Calculations with optB88-vdW in VASP, carried out for one candidate at a time, are used to find which of 11 crystals of three elements has an effective electron mass of 0.269 mₑ within 0.020 mₑ. From earlier calculations, the candidates have the following values of minimum direct gap.

```
candidate                 minimum direct gap (eV)
YAlO3 (cubic perovskite)                      3.5
AlB2N3 (Cmc2_1)                               4.7
YGaN2 (R-3m)                                  1.8
Cu4ICl3 (P-43m)                               0.6
Tl2BrCl (P4/mmm)                              1.9
WSeS (P6_3mc)                                 1.6
Ba3Sn2O7 (I4/mmm)                             2.1
LuYF6 (P2/m)                                  7.5
GeSb2Te4 (R-3m)                               0.3
MgSb2O6 (C2/m)                                1.1
In2CdO4 (spinel)                              1.0
```

Earlier calculations on crystals of three elements indicate that minimum direct gap and effective electron mass mostly rise together: a larger minimum direct gap usually accompanies a larger effective electron mass. The candidates are chosen accordingly.

The search begins with YGaN2, whose effective electron mass comes out as 0.437 mₑ.

Since the result is too high, GeSb2Te4 is chosen next for its smaller minimum direct gap (0.3 eV). Its calculation yields 0.123 mₑ.

A straight line through the last two results places the target at a minimum direct gap of about 1.0 eV. Of the remaining candidates, In2CdO4 comes closest (1.0 eV) and gives 0.155 mₑ.

A result below the target calls for a crystal with a larger minimum direct gap. The next candidate, WSeS (1.6 eV), gives 0.547 mₑ.

Following a straight line through the two most recent results leads to a minimum direct gap near 1.2 eV. The next candidate is therefore MgSb2O6, at 1.1 eV, giving 0.270 mₑ.

MgSb2O6 meets the target with 0.270 mₑ, after five runs.